Which of 13 crystals of two elements has a volume per atom of 17.9 Å³, within 1.0 Å³? The volume per atom is calculated for one candidate at a time with PBE+D3 in Quantum ESPRESSO.

The mean atomic mass of every candidate is already known. The table lists it.

```
candidate	structure	mean atomic mass (u)
AlAs	zinc blende	51
AgBi2	P6/mmm	175
Zn3P2	Pn-3m	52
Li2O	Pn-3m	10
BaIn2	P4/nmm	122
CaLa	P4/nmm	89
InSb	zinc blende	118
NaBr	rock salt	51
InAs	zinc blende	95
SrSe	rock salt	83
Zn3Sb2	Pn-3m	88
MgS	rock salt	28
GeO2	rutile	35
```

The choice is guided by a trend seen in earlier results for crystals of two elements. In these, the volume per atom is mostly larger where the mean atomic mass is higher.

1. For Li2O, the first candidate, the calculation yields 11.5 Å³.
2. The value lies below the target. A higher mean atomic mass is called for, and GeO2, at 35 u, gives 9.6 Å³.
3. For GeO2, the value moved the wrong way. So the mean atomic mass does not decide the matter alone. The search proceeds. Since the value is too low, the next candidate should have a higher mean atomic mass. For SrSe (83 u), the result is 30.4 Å³.
4. Through the two latest results we draw a straight line, which meets the target near a mean atomic mass of 54 u. We take Zn3P2, with 52 u, and obtain 17.8 Å³.

This meets the target of 17.9 Å³ within the tolerance. The crystal sought has been found after four runs.